# Crystals that contain cadmium: locating a target mean nearest-neighbour distance

The task is to find a crystal with a mean nearest-neighbour distance of 2.3114 Å, within 0.0200 Å, among 14 crystals that contain cadmium. The mean nearest-neighbour distance of each candidate is computed separately with SCAN in VASP. The mean atomic mass is already known for each candidate:

| candidate | mean atomic mass (u) |
|---|---|
| CdPt3 (Cu3Au type) | 174.4 |
| Cd4TeS3 (P-43m) | 84.2 |
| Cd3SeS2 (I-4m2) | 80.1 |
| CsLuCdS3 (Cmcm) | 86.1 |
| MgCdAuSn (F-43m) | 113.1 |
| ZnCdTe2 (P-4m2) | 108.2 |
| Mg2CdAg (Heusler) | 67.2 |
| CdSiAs2 (I-42d) | 72.6 |
| CdGeAs2 (I-42d) | 83.7 |
| Mg7CdSi4 (P-43m) | 32.9 |
| Ga2CdS4 (I-4) | 54.3 |
| MgCd2Te3 (P3m1) | 105.3 |
| Cd3Te2Se (P-3m1) | 111.9 |
| MgCdO2 (P-4m2) | 42.2 |

Among crystals that contain cadmium, a higher mean atomic mass mostly goes with a larger mean nearest-neighbour distance, according to earlier results. The search uses this rule.

The first candidate is CdSiAs2. Its mean nearest-neighbour distance comes out as 2.4320 Å. This result is too high. A crystal with a lower mean atomic mass is tried next. That is Ga2CdS4, with a mean atomic mass of 54.3 u. It gives 2.3197 Å. This crystal is the one sought, and the search ends.